Search among 14 sheets that contain selenium for one with a minimum direct gap of 0.70 eV, with a tolerance of 0.04 eV. The minimum direct gap of each candidate is calculated in turn, with rev-vdW-DF2 in VASP 6.6.1. The table below collects the mean nearest-neighbour distance of each candidate, known from previous calculations.

| candidate | form | mean nearest-neighbour distance (Å) |
|---|---|---|
| PdSeO3 | single layer | 1.80 |
| GaSb3Te2SeS3 | single layer | 2.67 |
| Sn3Se5S | single layer | 2.68 |
| MoTeSe | 4 layers | 2.61 |
| BiSbSe3 | single layer | 2.87 |
| PbBi2Se4 | 2 layers | 2.96 |
| Sb4Te4SeS | single layer | 2.91 |
| Mo4Te2SeS5 | single layer | 2.47 |
| W3MoSeS7 | single layer | 2.42 |
| WTeSe | parallel, Se over Te | 2.61 |
| Ge2Sb2Se5 | single layer | 2.81 |
| W2Se3S | single layer | 2.48 |
| Bi2Te2Se | parallel, Te over Se | 3.03 |
| SnBiSbSe4 | single layer | 2.90 |

Within sheets that contain selenium, earlier results mostly pair a larger mean nearest-neighbour distance with a smaller minimum direct gap. The selection follows this. For PdSeO3, the first candidate, the calculated minimum direct gap is 1.25 eV. Above target, so the next pick is W3MoSeS7, whose mean nearest-neighbour distance, 2.42 Å, is larger. Result: 1.74 eV. W3MoSeS7 moves the value away from the target, contrary to the rule of thumb. The mean nearest-neighbour distance alone does not decide the outcome, so the search continues. With the value too high, Bi2Te2Se comes next for its larger mean nearest-neighbour distance of 3.03 Å, and it gives 0.73 eV. After three runs, Bi2Te2Se hits the target of 0.70 eV with 0.73 eV.